Which pressure gives LaAgSb2 (P4/nmm) a density of 8.422 g/cm³, within 0.040 g/cm³? Runs with LDA in GPAW settle this. The runs are restricted to 0, 2, 4 and 8 GPa, and no other settings are available.

The first run, at 0 GPa, gives 8.209 g/cm³. At present the value is too low. It is known that pressure raises the density, so the search moves to 2 GPa. This gives 8.418 g/cm³. That lies within the tolerance, and the search is complete after two runs.